Which of 8 crystals that contain lead has a shear modulus of 7.55 GPa, within 1.00 GPa? The shear modulus is calculated with PBE+D3(BJ) in CP2K 2026.2, one candidate at a time.

The following table collects the mean nearest-neighbour distance of the candidates from earlier calculations.

| candidate | structure | mean nearest-neighbour distance (Å) |
|---|---|---|
| CsPbCl3 | cubic perovskite | 3.0681 |
| GePb4C3 | P-43m | 2.4188 |
| Sr3PbO | Pm-3m | 2.8057 |
| BaSrPb6 | Fm-3m | 3.5816 |
| CsPbBr3 | cubic perovskite | 3.2117 |
| SrGe2PbO6 | P4/mmm | 2.0942 |
| CsPbF3 | cubic perovskite | 2.6503 |
| CsPbI3 | cubic perovskite | 3.4321 |

For crystals that contain lead, previous results suggest a simple guide: where the mean nearest-neighbour distance is larger, the shear modulus is mostly lower. The candidates are picked with this in mind.

For CsPbBr3, the first candidate, the calculated shear modulus is 9.23 GPa.

That is too high, so the next candidate has a larger mean nearest-neighbour distance: CsPbI3, with 3.4321 Å. It gives 8.08 GPa.

CsPbI3 meets the target with 8.08 GPa, after two runs.